# Crystals of four elements: picking a crystal by its band gap

The search covers 12 crystals of four elements. The goal is a band gap of 1.171 eV within 0.100 eV, calculated for each candidate in turn with G0W0@PBE in VASP. You start from structures that were already relaxed with PBEsol.

For each candidate you already know the mean atomic mass, as listed here.

| candidate | structure | mean atomic mass (u) |
|---|---|---|
| LaScAl2O6 | Imm2 | 33.4 |
| NaLiIn2Te4 | I422 | 96.2 |
| CuAgB2H8 | P3m1 | 16.8 |
| Ba2ZrHfO6 | Fm-3m | 64.0 |
| Rb2LiBiCl6 | P4/mmm | 60.0 |
| VTl3Se2S2 | Fmm2 | 110.8 |
| YScAlN3 | P3m1 | 33.8 |
| Zr2AuRhSn2 | R3m | 120.0 |
| Sc2AlGaN4 | P3m1 | 30.3 |
| YScGaN3 | I4mm | 40.9 |
| Al2GaInSe6 | Pm | 71.2 |
| ZnBe2CdO4 | Pm | 32.5 |

Earlier results for crystals of four elements show that a higher mean atomic mass mostly goes with a smaller band gap. We use this to choose the next candidate. You start with ZnBe2CdO4, which gives 2.914 eV. The value is too high. Next is Al2GaInSe6, whose mean atomic mass of 71.2 u is higher, and the result is 1.888 eV. A linear estimate from the last two results points to a mean atomic mass near 98.2 u. The closest remaining candidate is NaLiIn2Te4 (96.2 u), which yields 1.132 eV. That matches the target of 1.171 eV, and the search ends after three runs.